This search asks which share of Te replaced by Se gives Te (Pm-3m) a mean nearest-neighbour distance of 2.90 Å, with a tolerance of 0.02 Å. The answer comes from a series of calculations with SevenNet-l3i5 in SevenNet 0.13.0. Only 0, 25, 62.5, 75 and 100 % are available as settings for the runs, and any answer must be chosen from among them.

At 100 %, the starting point of the search, the result is 2.83 Å. Since the first run sat at the edge of the available settings and its value was too low, all remaining candidates lie on one side. Of these, 62.5 % comes next, and it gives 2.97 Å. A straight line through the last two runs reaches the target at about 81 %. The nearest setting available is 75 %, and it gives 2.91 Å. The run at 75 % gives 2.91 Å, which meets the target, and the search ends here after three runs.

All the runs from this walk-through are gathered in the next table, listed from first to last.

```
share replaced (%),mean nearest-neighbour distance (Å)
100,2.83
62.5,2.97
75,2.91
```